# Search among crystals that contain aluminium for a crystal with a given effective electron mass

This search looked for a crystal among 8 crystals that contain aluminium whose effective electron mass was 0.89 mₑ to within 0.03 mₑ. Each candidate was calculated separately with LAK in VASP.

The following values of minimum direct gap, one per candidate, came from earlier calculations.

| candidate | minimum direct gap (eV) |
|---|---|
| La2LuAlO6 (C2/m) | 4.5 |
| AlIn3N4 (P-43m) | 1.1 |
| AlGa6Sb7 (Imm2) | 0.4 |
| AlAs (wurtzite) | 2.5 |
| Al6AsN5 (P31m) | 3.8 |
| AlBAsN (P3m1) | 1.0 |
| LiAlS2 (R3m) | 2.4 |
| Al2In3P5 (I-4m2) | 2.1 |

Candidates were picked using a trend seen in earlier results for crystals that contain aluminium, where those with a larger minimum direct gap mostly showed a larger effective electron mass.

Starting with LiAlS2, the result was 0.31 mₑ. The result was below the target, so the next candidate had a larger minimum direct gap. This was La2LuAlO6 (4.5 eV), which gave 1.03 mₑ. The last two results, joined by a straight line, suggested a minimum direct gap of about 4.1 eV. The next run was therefore for Al6AsN5, at 3.8 eV, and gave 0.31 mₑ. Outcome of the search: no match. Following the results and the rule used to choose candidates, the minimum direct gap of the wanted crystal was expected to lie between 3.8 eV and 4.5 eV. No untried candidate was in that window. The closest value, 1.03 mₑ, came from La2LuAlO6.